# Finding among crystals that contain oxygen a crystal with a given bulk modulus

To find which of 14 crystals that contain oxygen reaches a bulk modulus of 38 GPa within 8 GPa, the candidates are calculated in turn with PBEsol in VASP 6.6.1.

For each candidate, the formation energy is already known from previous calculations and is listed below.

| candidate | formation energy (eV/atom) |
|---|---|
| CaPbO2 (P-6m2) | −1.9234 |
| LaVO4 (I4_1/amd) | −3.1235 |
| Ta2AlRhO8 (Imm2) | −2.5084 |
| Mg3ZnGe2O8 (P-3m1) | −2.1607 |
| RbKCu2O4 (Amm2) | −1.0495 |
| HfGeO3 (R3m) | −2.5938 |
| Sr2TaAlO6 (P4/mmm) | −3.1464 |
| Na6SO5 (P3) | −1.0690 |
| BaWO3 (cubic perovskite) | −2.5080 |
| ZrSiO (P4/nmm) | −1.9155 |
| Mg3ZnO4 (Cmmm) | −2.4680 |
| YScAlInO6 (R3) | −2.9895 |
| InNO3 (R3m) | −0.5664 |
| HfSiGeSnO8 (Pm) | −2.4057 |

The choice of candidates is guided by earlier results for crystals that contain oxygen: there, a higher formation energy mostly comes with a lower bulk modulus. The search begins with YScAlInO6, which gives 167 GPa. To bring the value down, the next candidate should have a higher formation energy. The choice is CaPbO2, at −1.9234 eV/atom, which gives 102 GPa. The last two results, joined by a straight line, meet the target at a formation energy of about −0.8737 eV/atom. Of the remaining crystals, RbKCu2O4 (−1.0495 eV/atom) is closest. It gives 38 GPa. With this result inside the tolerance, the crystal is identified, and the workflow stops after three runs.